# Finding the share of As replaced by Sb that gives CdSiAs2 (I-42d) a desired volume per atom

For CdSiAs2 (I-42d), the share of As replaced by Sb is sought at which its volume per atom comes to 27.16 Å³, within 0.30 Å³, by means of HSE06 calculations performed with VASP 6.6.1. Calculations are available only at 0, 25, 50, 75 and 100 %, so the answer can be given only in terms of these settings.

A first calculation at 25 % gives a value of 25.39 Å³. With the value too low and only one point available, it is unclear which way the setting should move, so a further run is made at 0 %, where the result is 23.91 Å³. Drawing a straight line through the two most recent runs places the target at roughly 55 %, so the next run is made at the nearest available setting, 50 %, and gives 26.97 Å³. This lies within the tolerance of the target, and the search therefore ends here.

For reference, the table that follows lists every run discussed so far, arranged in the sequence in which it was performed.

| share replaced (%) | volume per atom (Å³) |
|---|---|
| 25 | 25.39 |
| 0 | 23.91 |
| 50 | 26.97 |